Calculations at the LDA level in Elk are used here to find, one by one, which of 10 crystals of space group P6_3/mmc has a density of states near the Fermi level of 0.946 states/eV per atom, within 0.030 states/eV per atom. The crystal structures used here had been relaxed beforehand with r2SCAN+D3(BJ).

For all candidates the mean atomic mass is known in advance, as the table shows.

<table>
<tr><th>candidate</th><th>mean atomic mass (u)</th></tr>
<tr><td>HfS2</td><td>80.87</td></tr>
<tr><td>PtS2</td><td>86.40</td></tr>
<tr><td>RuSe2</td><td>86.34</td></tr>
<tr><td>TiSe2</td><td>68.60</td></tr>
<tr><td>ZrS2</td><td>51.78</td></tr>
<tr><td>NbS2</td><td>52.34</td></tr>
<tr><td>NbSe2</td><td>83.62</td></tr>
<tr><td>NbTe2</td><td>116.04</td></tr>
<tr><td>TiTe2</td><td>101.02</td></tr>
<tr><td>ZrSe2</td><td>83.06</td></tr>
</table>

In earlier results for crystals of space group P6_3/mmc, mean atomic mass and density of states near the Fermi level mostly rise together: a higher mean atomic mass goes with a higher density of states near the Fermi level. This guides the choice. For the first candidate, RuSe2, the density of states near the Fermi level comes out at 1.016 states/eV per atom. Too high. Next is ZrSe2, whose mean atomic mass of 83.06 u is lower, with a result of 0.231 states/eV per atom. Since the result is too low, NbSe2 is chosen next for its higher mean atomic mass of 83.62 u, and it gives 0.965 states/eV per atom. The search is complete after three runs, since this crystal meets the target.